# Tuning the lattice parameter c of Ag (hcp) by pressure

The task is to find the pressure for which the lattice parameter c of Ag (hcp) equals 4.7919 Å, allowing 0.0050 Å. Runs are done with r2SCAN in the unnamed plane-wave code. We are restricted to 0, 1.5, 3 and 4.5 GPa. Any other setting cannot be run.

First run at 0 GPa: 4.8004 Å. As the value is too high and pressure usually shortens the lattice parameters, the search moves to 1.5 GPa. This gives 4.7769 Å. Neither 0 GPa nor 1.5 GPa is within tolerance, though the target (4.7919 Å) lies between their results and the two are neighbouring settings. The closer of the two is 0 GPa, with 4.8004 Å. By straight-line interpolation the target would be reached near 0.5 GPa.